We ask what pressure brings the volume per atom of CuPd (CsCl type) to 12.32 Å³, allowing a deviation of 0.04 Å³. The answer is sought through calculations with PBEsol in VASP 6.6.1. The calculations, however, can be carried out only at the settings 0, 3, 6 and 12 GPa, and the answer must therefore be sought among these values.

We begin at 0 GPa, where the calculation gives 13.00 Å³. It is known that pressure lowers the volume per atom. With the current value too high, this fixes the side on which the search must continue, and the run with 3 GPa returned 12.80 Å³. The last two runs, joined by a straight line, suggest that the target is reached at about 10.2 GPa. We therefore take 12 GPa, the nearest setting, and obtain 12.29 Å³. This lies within the tolerance, and the search ends here.